Data on Si9Ge2C (P3m1): volume per atom versus biaxial strain in the (0001) plane

This section follows a search for the biaxial strain in the (0001) plane that brings the volume per atom of Si9Ge2C (P3m1) to 19.77 Å³, with a tolerance of 0.04 Å³, based on PBE+D3 runs in CP2K 2026.2. Runs are available at -0.8, 0, +0.8 and +1.6 % and at no other settings, which means the setting in question can only be one of these.

The first run, at +0.8 %, gives 19.48 Å³. It is known that stretching a crystal usually gives it more volume. With the current value too low, this pointed the search toward +1.6 %, and the run there gave 19.75 Å³. Since the value is within the tolerance, the search ends at this run, having used two runs in total.